Here 14 crystals that contain thallium are checked one at a time for a volume per atom of 17.4 Å³, to within 0.8 Å³, using PBE in VASP.

For guidance, here is the known mean atomic mass of each candidate.

| candidate | structure | mean atomic mass (u) |
|---|---|---|
| Tl2As | I4/mmm | 161.2 |
| Tl3ICl2 | P3m1 | 135.2 |
| TaTl3Ag3 | R-3m | 159.7 |
| TiTl | WC type | 126.1 |
| TlH2 | P4/nmm | 68.8 |
| Tl2Br | P6/mmm | 162.9 |
| RbTl | rock salt | 144.9 |
| Tl2Cu2GeTe | R-3m | 122.7 |
| Be2Tl | Immm | 74.1 |
| TlH2 | I4/mmm | 68.8 |
| Y5ZnTl2Sn | P4/mmm | 115.3 |
| Ti2Tl | R-3m | 100.0 |
| Na3TlCl4 | I4/mmm | 51.9 |
| BaTlN | I4mm | 118.6 |

Among crystals that contain thallium, a higher mean atomic mass has mostly gone with a larger volume per atom in earlier results. That guides the choice here.

We start with Y5ZnTl2Sn and get 31.5 Å³. The result is too high. We move to TlH2 (P4/nmm), whose mean atomic mass is lower at 68.8 u, and get 13.7 Å³. Drawing a straight line through the last two results, the target should lie near a mean atomic mass of 78.5 u. The closest remaining candidate is Be2Tl (74.1 u), which gave 16.6 Å³. This crystal meets the target, and we stop.